A search through crystals that contain titanium for a specific maximum lasting d-shell moment

To find which of 9 crystals that contain titanium has a maximum lasting d-shell moment of 0.077 μB within 0.003 μB, I calculated the maximum lasting d-shell moment for one candidate at a time with PBEsol+DMFT in w2dynamics. Before these calculations, the structures had been relaxed with a different method, r2SCAN. DMFT describes the paramagnet at 600 K. The maximum instantaneous d-shell moment of every candidate is available from previous calculations, listed below.

| candidate | structure | max. instantaneous moment of a d shell (μB) |
|---|---|---|
| TiWSi4 | F222 | 1.635 |
| TiSe2 | P4_2/mnm | 1.499 |
| TiMo3CN3 | P3m1 | 1.698 |
| HfTiO | P2/m | 1.555 |
| Sr4TiRuO8 | Cmmm | 2.023 |
| TiTaSi2 | Pmc2_1 | 1.629 |
| Ti2V2Si4As3P | I4mm | 1.821 |
| ZrTi3N4 | I4/mmm | 1.442 |
| Ti2TaWSi4 | Pmm2 | 1.653 |

For crystals that contain titanium, previous results suggest that the maximum instantaneous d-shell moment and the maximum lasting d-shell moment tend to rise together. So a candidate with a larger maximum instantaneous d-shell moment is likely to have a larger maximum lasting d-shell moment as well.

The calculation for Sr4TiRuO8, the first candidate, gives 1.653 μB. To bring the value down, the next candidate needs a smaller maximum instantaneous d-shell moment. That is TiSe2, with 1.499 μB, which gives 0.063 μB. A linear estimate from the last two results suggests a maximum instantaneous d-shell moment of about 1.504 μB. Among those left, HfTiO is closest with 1.555 μB. Its result is 0.075 μB. The answer is HfTiO, with 0.075 μB, found after three runs.